Picking a crystal by its density from crystals that contain yttrium

Using PBEsol in GPAW, I calculate the density of 8 crystals that contain yttrium one by one until one comes to 6.531 g/cm³, within 0.400 g/cm³. Below is the mean atomic mass of all candidates, known before the search.

```
candidate  structure  mean atomic mass (u)
BaY2FeO5        Immm                    50
YZrPt4         F-43m                   160
CaYPS         P4/mmm                    48
YZn        rock salt                    77
LuYAu6          R-3m                   181
YScO3           P3m1                    36
YGaN2           R-3m                    47
YNbO4          P-4m2                    41
```

Among crystals that contain yttrium, earlier results show that a higher mean atomic mass mostly comes with a higher density. So I use the mean atomic mass to decide which candidate to try.

My first calculation is for YScO3, which gives 5.019 g/cm³. Since the value is too low, I move to BaY2FeO5, whose mean atomic mass is higher at 50 u. The result is 6.202 g/cm³. That fits 6.531 g/cm³ within the tolerance, and the search ends after two runs.